# Among crystals that contain nickel, a crystal with a given maximum zone-centre phonon frequency without LO shift

One at a time, 11 crystals that contain nickel are calculated with PBEsol in VASP until one shows a maximum zone-centre phonon frequency without LO shift of 234.6 cm⁻¹, within 7.0 cm⁻¹. Listed below is the mean nearest-neighbour distance of each candidate, taken from earlier calculations.

```
candidate	mean nearest-neighbour distance (Å)
Zn2NiAu (Heusler)	2.60
AlNiCu2 (F-43m)	2.47
Ni3Pb (Cu3Au type)	2.65
Ni2Pd (CdI2 type)	2.48
NiPt5Si3 (Amm2)	2.39
FeNi (CsCl type)	2.43
MnGaNiPt (F-43m)	2.58
Ni3Au (Cu3Au type)	2.57
NiPtSiGe (Pmm2)	2.36
YNi2 (cubic Laves)	2.64
NiAuSi4 (P4/mmm)	2.40
```

Earlier results for crystals that contain nickel show that those with a larger mean nearest-neighbour distance mostly have a lower maximum zone-centre phonon frequency without LO shift, which guides the choice among these candidates.

1. Calculated first, AlNiCu2 gives 315.2 cm⁻¹.
2. Since the result is too high, the next candidate has a larger mean nearest-neighbour distance. This is MnGaNiPt, at 2.58 Å, and it gives 232.2 cm⁻¹.

The crystal thus meets the target within the tolerance, and the search ended.